## Searching among crystals of space group Pm-3m for a target bulk modulus

Among 10 crystals of space group Pm-3m, a crystal is sought with a bulk modulus of 208.66 GPa, within a tolerance of 7.00 GPa. The bulk modulus of each candidate is calculated in turn with r2SCAN, using GPAW 26.7.0. Previous calculations supply the following values of the volume per atom for the candidates.

```
candidate	volume per atom (Å³)
Li3TlSe3	24.511
CdNi3C	11.218
Li3TlTe3	30.834
NaLi3Br4	22.386
Sr3AsBr3	34.998
YB6	9.757
SrB6	10.505
As	19.814
BaSr3S4	29.213
Ta3NbC4	11.156
```

In earlier results for crystals of space group Pm-3m, the volume per atom and the bulk modulus mostly move in opposite directions, those with a larger volume per atom having a lower bulk modulus. This serves as a guide to the choice.

The search begins with Ta3NbC4, whose bulk modulus is calculated to be 327.68 GPa.

To lower the result, the search moves to a larger volume per atom, selecting NaLi3Br4 (22.386 Å³). The value obtained is 26.45 GPa.

Since the value falls short of the target, the next candidate should have a smaller volume per atom. The choice falls on CdNi3C (11.218 Å³), which gives 203.86 GPa.

Accordingly, this is the crystal that was looked for, and no further candidates need be examined.